Searching among crystals of three elements for a given volume per atom

I wanted to find out which of 13 crystals of three elements had a volume per atom of 16.073 Å³, within 0.200 Å³. The candidates were calculated one at a time with PBEsol+U in SIESTA. Before the search began, the mean atomic mass of each candidate was known. It is given below.

```
candidate                  mean atomic mass (u)
MgHfO3 (P4mm)                              50.2
MgTiO3 (R3m)                               24.0
Rb3VO8 (I-42m)                             36.3
MgWO4 (Cmcm)                               45.4
TaVO5 (P2_1/m)                             44.6
SrTiO3 (cubic perovskite)                  36.7
GeSnO4 (Cmmm)                              42.6
HfTiO4 (I-4m2)                             48.4
BaCu2O2 (I4_1/amd)                         59.3
InCuSe2 (P6_3/mmc)                         84.1
SrZrO3 (I4/mcm)                            45.4
SiGeO4 (P2_1/c)                            27.5
InCuO2 (P6_3/mmc)                          52.6
```

Earlier results showed a trend for crystals of three elements: those with a higher mean atomic mass mostly had a larger volume per atom. This guided which candidate was tried.

The first calculation was for HfTiO4, and the result was 12.745 Å³. To bring the value up, a candidate with a higher mean atomic mass was needed. The choice was InCuO2, at 52.6 u, and its result was 13.837 Å³. A linear estimate from the last two results placed the target at a mean atomic mass of about 61.2 u. The nearest candidate left was BaCu2O2 (59.3 u), which gave 16.211 Å³. This was the crystal that was being looked for, so the search ended.